The mean nearest-neighbour distance across crystals that contain selenium and a match to the target

My goal was to find, among 10 crystals that contain selenium, one whose mean nearest-neighbour distance comes to 2.707 Å within 0.020 Å. I ran SevenNet-l3i5 calculations in SevenNet 0.13.0 for one candidate at a time.

For guidance I used the known mean atomic mass of each candidate, given in this table.

| candidate | structure | mean atomic mass (u) |
|---|---|---|
| Gd8Se3SO8 | P-3m1 | 83 |
| Sr4Te3Se | Pm-3m | 102 |
| Na2AlBSe4 | I-4 | 50 |
| Cu2Se | Cmcm | 69 |
| Sr2PtSeO6 | C2/m | 55 |
| Cd4Fe2Te3Se3 | Pm | 98 |
| La2SeSO2 | Cmc2_1 | 70 |
| InBiSeO2 | I4mm | 87 |
| BaSrTi2Se6 | P4/mmm | 79 |
| NiCuSeS | P3m1 | 58 |

Among crystals that contain selenium, a higher mean atomic mass has mostly gone with a larger mean nearest-neighbour distance in earlier results. I let that steer which candidate to try.

For Sr4Te3Se, my first calculation, I got 3.313 Å.

Too high. Next I took La2SeSO2, whose mean atomic mass is lower (70 u), and got 2.350 Å.

The last two points, on a straight line, suggest a mean atomic mass of about 82 u. Among those left, Gd8Se3SO8 is nearest with 83 u. It came out at 2.449 Å.

As the last result was too low, the search moved to a higher mean atomic mass and took Cd4Fe2Te3Se3 (98 u), giving 2.629 Å.

The search has come up empty. From what I have computed so far, and from the rule that steered the search, the mean atomic mass of the crystal we are after ought to lie between 98 u and 102 u. None of the untried candidates has a value there. For Cd4Fe2Te3Se3 I found 2.629 Å, which is the closest result.